Target: a density of states near the Fermi level of 0.267 states/eV per atom, within 0.020 states/eV per atom, among 8 crystals that contain titanium. Each candidate is calculated in turn with PBEsol in VASP. The candidates and their mean nearest-neighbour distance, taken from earlier calculations:

| candidate | mean nearest-neighbour distance (Å) |
|---|---|
| YTiSi (P4/nmm) | 2.76 |
| Ti3Co3SiGe2 (P-62m) | 2.42 |
| Ti3NiSi4 (Pm) | 2.43 |
| ScTi3C4 (Cmmm) | 2.16 |
| TiTa2Nb2N5 (P-6m2) | 2.20 |
| TiVGe (P4/nmm) | 2.55 |
| Ti2FeSeO3 (Cm) | 2.02 |
| TiTaSi (Ima2) | 2.57 |

Among crystals that contain titanium, a larger mean nearest-neighbour distance has mostly gone with a higher density of states near the Fermi level in earlier results. The choice is guided by this.

1. The search starts with Ti3NiSi4, for which a density of states near the Fermi level of 0.486 states/eV per atom is obtained.
2. The result is too high, so a crystal with a smaller mean nearest-neighbour distance is taken next: TiTa2Nb2N5, with 2.20 Å. It gives 0.311 states/eV per atom.
3. A straight line through the last two results puts the target at a mean nearest-neighbour distance of about 2.14 Å. Of those left, ScTi3C4 comes nearest (2.16 Å) and gives 0.271 states/eV per atom.

This crystal is the one sought, and the search ends.